Our target is a shear modulus of 63.48 GPa, within 2.00 GPa, among 9 crystals that contain carbon. Candidates are calculated one at a time with SevenNet-l3i5 in SevenNet. For reference, the table below lists the formation energy of each candidate, taken from earlier calculations.

```
candidate    structure  formation energy (eV/atom)
ZnCr4GeC2        P-6m2                     −0.1772
GeSnPbC           P3m1                      0.7145
Ti3V3Si2C4        P3m1                     −0.7473
Si3GeC2           Imm2                      0.0814
Si4Ge3SnC2          Cm                      0.1813
Zr5Al2C3          R-3m                     −0.7295
Ti3Nb3Al2C4       P3m1                     −0.7208
WMoC             I-4m2                     −0.0471
HfTi2C3         I4/mmm                     −0.8744
```

Earlier results for crystals that contain carbon show that those with a higher formation energy mostly have a lower shear modulus, and we use this to guide the choice among them.

The search starts with GeSnPbC, which gives 14.13 GPa.

Since the value is too low, the next candidate should have a lower formation energy. We chose Si3GeC2, with 0.0814 eV/atom, and found 71.64 GPa.

Drawing a straight line through the last two points, we expect the target at a formation energy of roughly 0.1712 eV/atom. Si4Ge3SnC2, at 0.1813 eV/atom, is the nearest of those remaining and gives 32.68 GPa.

In short, the search comes up empty. Judging by the results so far and the rule we followed, the wanted crystal should have a formation energy between 0.0814 eV/atom and 0.1813 eV/atom, but the candidates not yet computed all lie outside this range. The closest value we obtained was 71.64 GPa, for Si3GeC2.